Among 10 crystals that contain hafnium, one with a maximum zone-centre phonon frequency without LO shift of 159.08 cm⁻¹ (tolerance 30.00 cm⁻¹) is sought. The maximum zone-centre phonon frequency without LO shift is calculated candidate by candidate using PBE in VASP. The candidates and their volume per atom, taken from earlier calculations, are shown below.

| candidate | structure | volume per atom (Å³) |
|---|---|---|
| Hf2Ge2PI | P4mm | 20.6 |
| SrCaHf2O6 | P4/mmm | 14.0 |
| Zr2HfGa | Heusler | 20.5 |
| HfTiGe2O6 | P4/mmm | 12.8 |
| HfTa2C3 | P-3m1 | 11.6 |
| Hf4CN3 | C2/m | 11.9 |
| MgHfN2 | I-42d | 14.2 |
| HfGeO4 | P2_1/c | 11.2 |
| Li2HfWO6 | R3 | 10.9 |
| HfPtSn | half-Heusler | 21.6 |

Earlier results for crystals that contain hafnium show that those with a larger volume per atom mostly have a lower maximum zone-centre phonon frequency without LO shift, which guides the choice of candidate. Starting with Li2HfWO6, the result is 872.97 cm⁻¹. As the result is too high, the search moves to a larger volume per atom, choosing Hf2Ge2PI (20.6 Å³). This gives 228.20 cm⁻¹. The last two results, joined by a straight line, reach the target at a volume per atom of approximately 21.6 Å³. The next candidate is therefore HfPtSn (21.6 Å³), giving 165.73 cm⁻¹. The search is complete after three runs, as this is the crystal sought.